Which of 16 crystals of four elements has a bulk modulus of 166 GPa, within 6 GPa? We calculate the bulk modulus one candidate at a time with PBE in GPAW 26.7.0.

The formation energy of each candidate is known from earlier calculations, as listed below.

```
candidate            formation energy (eV/atom)
Na2TaNbO6 (P4/m)                         -2.569
Sr2HfGeO6 (Fm-3m)                        -2.775
Rb2Na2PBr (P4mm)                         -0.764
Ca3Ag3BiP2 (P-6)                         -0.665
Al2In2As3P (Pmm2)                        -0.368
AlGaInAs3 (Imm2)                         -0.344
TiGe2SnO6 (P4/mmm)                       -1.465
Cs2Li2Br3Cl (P4mm)                       -1.802
SrCaSn2O6 (Fm-3m)                        -2.114
ZrTi3Ni4Sn4 (P-43m)                      -0.573
Na2YTe2F (Cmmm)                          -1.674
Si2GeSnC2 (P3m1)                          0.408
Mg4SnPbO8 (F-43m)                        -2.073
ZnBeHgTe3 (P3m1)                         -0.276
TiPbSO2 (P4/mmm)                         -1.707
ZnAl4CdO8 (F-43m)                        -2.471
```

Among crystals of four elements, a higher formation energy has mostly gone with a lower bulk modulus in earlier results, and this guides the search. First, Mg4SnPbO8 is calculated: 133 GPa. Too low. A lower formation energy is needed, so Na2TaNbO6 (formation energy -2.569 eV/atom) is calculated, giving 135 GPa. To raise the result, the next candidate has a lower formation energy: Sr2HfGeO6 at -2.775 eV/atom, yielding 170 GPa. This crystal meets the target of 166 GPa, ending the search after three runs.